The density of Ru (hcp) should come to 11.846 g/cm³, within 0.030 g/cm³. Runs with EAM in LAMMPS search for the biaxial strain in the (0001) plane that gives it. We can run at 0, +1, +2 and +3 % only.

First run at 0 %: 12.358 g/cm³.

The current result is too high. This points to +2 %, because stretching a crystal usually lowers its density, and the run at +2 % gives 11.827 g/cm³.

With this result inside the tolerance, the search is complete.

By interpolation between runs, the value 11.846 g/cm³ falls at about +1.93 %.